Using VASP with PBE+D3(BJ), I looked for the biaxial strain in the (001) plane at which the mean nearest-neighbour distance of MgSn3O4 (Amm2) came to 2.103 Å, allowing a deviation of 0.001 Å. The calculations could only be run at -0.8, 0, +0.8 and +1.6 %.

The first run, at 0 %, gave 2.111 Å.

With the result too high, I used the fact that stretching a crystal usually moves its atoms apart to pick the side of the next step. −0.8 % gave 2.103 Å.

With that run inside the tolerance, the search was complete after two runs.